Selecting from crystals of space group C222 by formation energy

Among 12 crystals of space group C222, we seek one whose formation energy is -1.312 eV/atom, to within 0.100 eV/atom. Runs in SIESTA with WC give the formation energy candidate by candidate. Earlier calculations give the mean nearest-neighbour distance of each candidate:

```
candidate,mean nearest-neighbour distance (Å)
Zr2HfVS8,2.44
Zr2HfNbS8,2.48
LaScTa2O8,2.01
HfNb3O8,2.01
Ti2NbVO8,1.95
W2MoSi6,2.57
Ti2SnO6,1.82
Zr2HfGeS8,2.46
Zr2HfTiS8,2.46
Ga6AsP5,2.38
Ti2GeO6,1.78
Hg3Te2Se,2.75
```

Among crystals of space group C222, earlier results show that a larger mean nearest-neighbour distance mostly goes with a higher formation energy. This guides the choice. We start with W2MoSi6. Its formation energy comes out as -0.409 eV/atom. The value is too high. Next comes Zr2HfVS8, with a smaller mean nearest-neighbour distance of 2.44 Å, and it gives -1.331 eV/atom. The value falls within the tolerance, which makes this the crystal the search looks for.